For Si7Ge (P-43m), the biaxial strain in the (001) plane is varied until the density is 2.822 g/cm³ within 0.008 g/cm³. Each run is an r2SCAN calculation in VASP. Possible settings: -2.4, -1.2, 0, +1.2 and +2.4 % only.

Run one is at +1.2 % and gives 2.699 g/cm³. Stretching a crystal usually lowers its density. With the current value too low, that points to 0 %, which gives 2.739 g/cm³. A straight line through the last two runs reaches the target at about -2.5 %. The nearest available setting is -2.4 %, which gives 2.827 g/cm³. This is within the tolerance, so the search ends.

Table of these runs, chronological:

| strain (%) | density (g/cm³) |
|---|---|
| 1.2 | 2.699 |
| 0 | 2.739 |
| -2.4 | 2.827 |